Goal: among 10 crystals that contain tungsten, find one with a density of 7.9 g/cm³ (tolerance 0.2 g/cm³). Each candidate is calculated separately in VASP at the LDA level.

Candidates with their known mean atomic mass:

```json
[
  {"candidate": "Rb4WSeO6", "structure": "P3", "mean atomic mass (u)": 58.39},
  {"candidate": "CoWSi", "structure": "P3_112", "mean atomic mass (u)": 90.29},
  {"candidate": "Ti3WN4", "structure": "P-3m1", "mean atomic mass (u)": 47.93},
  {"candidate": "TaNbWMo3", "structure": "Cmm2", "mean atomic mass (u)": 124.26},
  {"candidate": "TaNbWP3", "structure": "P3m1", "mean atomic mass (u)": 91.77},
  {"candidate": "HfWN2", "structure": "P-6m2", "mean atomic mass (u)": 97.59},
  {"candidate": "W2Si3Ge", "structure": "I4_1md", "mean atomic mass (u)": 87.43},
  {"candidate": "WO2F", "structure": "P4/mmm", "mean atomic mass (u)": 58.71},
  {"candidate": "WO2", "structure": "P6_3/mmc", "mean atomic mass (u)": 71.95},
  {"candidate": "ZrHfW2O10", "structure": "P1", "mean atomic mass (u)": 56.96}
]
```

Earlier results for crystals that contain tungsten show that those with a higher mean atomic mass mostly have a higher density. This guides the choice.

The first calculation, for HfWN2, gives 15.3 g/cm³.

To bring the value down, ZrHfW2O10 is chosen (mean atomic mass 56.96 u, lower). Result: 8.0 g/cm³.

Close enough to 7.9 g/cm³, so this crystal is the answer. Stopped after two runs.